I look among 9 crystals of space group R32 for one with a density of 4.56 g/cm³ within 0.10 g/cm³, calculating each candidate in turn with PBEsol in VASP 6.6.1.

For all candidates, the mean atomic mass is known in advance:

```
candidate  mean atomic mass (u)
ScFeO3                    29.76
Ni3S2                     48.04
AlGaSe3                   66.72
LaIn2BiO6                 67.35
SrTi2B2O7                 26.41
NaLiTa2S6                 58.42
Nb2VN3                    46.46
Zn5Be                     55.99
Cu2Pt                    107.39
```

In earlier results for crystals of space group R32, the density mostly rises with the mean atomic mass, so a higher mean atomic mass points to a higher density. I picked candidates on that basis.

The first candidate is LaIn2BiO6, with a density of 8.06 g/cm³.

The result is too high. I move to a lower mean atomic mass and try Nb2VN3 (46.46 u), which gives 7.75 g/cm³.

To bring the value down, I pick SrTi2B2O7, with a lower mean atomic mass (26.41 u), and get 2.81 g/cm³.

A linear estimate from the last two results points to a mean atomic mass near 33.51 u. The closest remaining candidate is ScFeO3, at 29.76 u, which gives 4.62 g/cm³.

This is the crystal I was looking for.